Our goal: tune the biaxial strain in the (100) plane until the density of YTaO4 (P2/c) comes to 7.641 g/cm³, to within 0.030 g/cm³. Each run is an LDA calculation done in SIESTA 5.4.2. Keep in mind that runs are possible only at -3, -1.5, 0, +1.5 and +3 %, and at no other setting.

We begin at 0 %, which gives 7.866 g/cm³. The value so far is too high. We know that stretching a crystal usually lowers its density, so the next setting should be on the side this points to. That is +3 %, and it gives 7.573 g/cm³. The target lies between the results at 0 % and +3 %, so we try +1.5 %, which sits between them. It gives 7.715 g/cm³. The target lies between the results for +1.5 % and +3 %, which are neighbouring settings, but neither result is within the tolerance. The closest is +3 %, with 7.573 g/cm³. A straight line between the two results reaches 7.641 g/cm³ at about +2.3 %.